### Mean nearest-neighbour distance of ZnCoPdPt (Pmm2) as a function of biaxial strain in the (100) plane

A target mean nearest-neighbour distance of 2.6731 Å, with a tolerance of 0.0020 Å, is set for ZnCoPdPt (Pmm2). The required biaxial strain in the (100) plane is located by calculations with PBE in the unnamed code. Runs are restricted to -2, -1, 0, +1 and +2 %.

A value of 2.6476 Å results from the initial run at 0 %. The value obtained so far is too low. Since stretching a crystal usually moves its atoms apart, +1 % was run next, and 2.6600 Å was obtained. A linear estimate from the last two runs places the target at about +2.1 %. The run is made at +2 %, the nearest available setting, and gives 2.6730 Å. The tolerance is met, and the search is concluded after three runs.